This search goes through 8 crystals that contain nitrogen, one at a time, until one shows a band gap of 0.81 eV within 0.03 eV. Method: vdW-DF-cx in SIESTA. Candidates with their known mean atomic mass:

| candidate | mean atomic mass (u) |
|---|---|
| ZrHf2TiC2N2 (P3m1) | 68.51 |
| HfTi3N4Cl4 (Cmm2) | 43.33 |
| BN (P6_3/mmc) | 12.41 |
| Al4AsPN2 (P-42m) | 30.23 |
| SnBN2Cl (I-4m2) | 38.60 |
| HfTiN (Pmn2_1) | 80.12 |
| Cu2CN2 (I4/mmm) | 33.42 |
| Zr2Hf2CN3 (C2/m) | 74.18 |

For crystals that contain nitrogen, earlier calculations found a smaller band gap mostly where the mean atomic mass is higher. The next candidate is picked on that basis. ZrHf2TiC2N2 is calculated first and gives 0.00 eV. That is below the target, so the next candidate should have a lower mean atomic mass: HfTi3N4Cl4, whose mean atomic mass is 43.33 u. It gives 0.80 eV. Done. HfTi3N4Cl4 gives 0.80 eV, within range of 0.81 eV, after two runs.